The shear modulus of Si (diamond) as a function of share of Si replaced by Ge

We searched for the share of Si replaced by Ge that brings the shear modulus of Si (diamond) to 56.4 GPa within 0.7 GPa, calculating each setting with PBEsol in GPAW 26.7.0. Calculations are available only at 0, 25, 50, 75 and 100 %, so the answer is limited to these settings.

We started at 0 %, which gives 61.2 GPa. With the first run at an extreme setting giving too high a value, there was only one way to go, and 50 % was run next, giving 56.3 GPa. That is close enough to the target, 56.4 GPa, and the search stops here after two runs. To reach exactly 56.4 GPa, the interpolated setting would be about 49.0 %.